# Finding a crystal with a wanted longitudinal speed of sound among crystals that contain molybdenum

The question is which of 16 crystals that contain molybdenum reaches a longitudinal speed of sound of 5.12 km/s, with a tolerance of 0.10 km/s. SevenNet-0 calculations in SevenNet test one candidate at a time.

Each candidate's mean nearest-neighbour distance is known from earlier calculations and appears in the following table.

```
candidate,structure,mean nearest-neighbour distance (Å)
WMo3C4,Pmm2,2.1958
TiNbAlMo,F-43m,2.7733
WMoN2,Cc,2.1437
Nb3MoN4,P-6m2,2.1959
WMo3N4,C2/m,2.1651
AlMo4P2C,P-3m1,2.3428
AgMo7,Im-3m,2.7494
TaNbMo4,F-43m,2.7907
WMoN2,Pmm2,2.1828
TiMoC,P3m1,2.1042
TaWMoP3,R3,2.4689
TiMoSi2Ge2,F222,2.5717
AlPtMo6,Pm-3,2.5595
TaWMoAs3,P3m1,2.5781
TiMo2CN2,P-6m2,2.1767
TaMoC2,P-3m1,2.2430
```

Within crystals that contain molybdenum, mean nearest-neighbour distance and longitudinal speed of sound mostly move in opposite directions in earlier results, with a larger mean nearest-neighbour distance giving a lower longitudinal speed of sound. This guides which candidate comes next.

First up is WMo3C4, with a result of 7.28 km/s.

That is too high, so a crystal with a larger mean nearest-neighbour distance comes next: TiNbAlMo, with 2.7733 Å. It gives 5.14 km/s.

This crystal is the one that was looked for, so the search ends here.